The task is to find, among 14 crystals of space group Amm2, one with a density of 4.5 g/cm³, give or take 0.2 g/cm³. Candidates are calculated one by one with PBE in VASP.

The mean atomic mass of each candidate is already known, and is listed below.

```
candidate   mean atomic mass (u)
GePN3                         29
GaInB6Sb8                     76
MgCd2SnO4                     54
Cu3Ag3Sn2                     94
NbPb2AsO6                     68
ScNbSi4                       42
Hf3Nb5N8                      70
KLaSn2O6                      51
Y2GaIn2As                     92
TaMoSi2Ge2                    80
Ga4BiSb3                     107
Al13Co2Pb                     42
Si2Pb3C3                      89
Sc2Zr3Al3                     56
```

Looking at earlier results for crystals of space group Amm2, a higher mean atomic mass generally comes with a higher density. This trend, limited to crystals of space group Amm2, shapes the search.

We start with KLaSn2O6, which gives 6.1 g/cm³. Since the value is above the target, a crystal with a lower mean atomic mass comes next. GePN3, whose mean atomic mass is 29 u, yields 4.0 g/cm³. To bring the value up, the next choice has a higher mean atomic mass: ScNbSi4, at 42 u, giving 4.4 g/cm³. This crystal is the one the search set out to find.